**Searching among crystals of space group Pmmm for a given maximum zone-centre phonon frequency without LO shift**

Worked exercise: from a list of 9 crystals of space group Pmmm, identify one with a maximum zone-centre phonon frequency without LO shift of 1006.53 cm⁻¹, give or take 8.00 cm⁻¹. The calculations use rigid-ion Morse in LAMMPS and are done one by one. The mean atomic mass of each candidate is already known and is given in the table below.

```
candidate   mean atomic mass (u)
Si3GeO8                       24
ZrGeO4                        38
BaSrTiSnO6                    49
BaSrZrSnO6                    53
Si3SnO8                       28
Ti2SiSnO8                     31
SrCaTiSnO6                    39
Zr3GeO8                       40
TiSi2SnO8                     29
```

In earlier results for crystals of space group Pmmm, those with a higher mean atomic mass have mostly had a lower maximum zone-centre phonon frequency without LO shift, so we choose candidates with this in mind. Take Ti2SiSnO8 first. Its calculated maximum zone-centre phonon frequency without LO shift is 943.14 cm⁻¹. Too low, so a lower mean atomic mass is wanted. We take Si3GeO8 (24 u), which yields 1023.12 cm⁻¹. The straight line through the last pair of results reaches the target at a mean atomic mass of about 25 u. We therefore take Si3SnO8, whose mean atomic mass is 28 u, and find 1011.69 cm⁻¹. With this result we have found the crystal sought, and the search ends.